Pressure required for a given lattice parameter a in Ge6Te2Se3S (C2/m)

The aim is the pressure giving Ge6Te2Se3S (C2/m) a lattice parameter a of 17.3356 Å, within 0.0200 Å, found by r2SCAN calculations in VASP. Values exist only at 0, 1.5, 3 and 4.5 GPa, with no intermediate settings.

Run one, at 1.5 GPa, gives 17.4689 Å.

The result is too high, and because pressure usually shortens the lattice parameters, the correction points toward 3 GPa. The run there gives 17.3340 Å.

The target is reached at 3 GPa, with 17.3340 Å, after two runs.

The exact target of 17.3356 Å corresponds, by interpolation, to about 2.98 GPa.